**Search over biaxial strain in the (001) plane for a prescribed band gap of Li3Ag2F5 (Immm)**

At which biaxial strain in the (001) plane does the band gap of Li3Ag2F5 (Immm) come to 0.746 eV within 0.010 eV? This was determined from a series of PBEsol calculations performed with the unnamed plane-wave code. Runs are available at -1.6, -0.8, 0, +0.8 and +1.6 % and at no other settings.

At 0 %, the calculated value is 0.812 eV.

The value exceeds the target. To establish the direction of change, we ran a second calculation at +1.6 %, which yields 0.919 eV.

From the last two runs, a linear estimate puts the target at approximately -0.99 %. At -0.8 %, the closest available setting, the value is 0.752 eV.

With the target of 0.746 eV now matched within the tolerance, the search ends after three runs.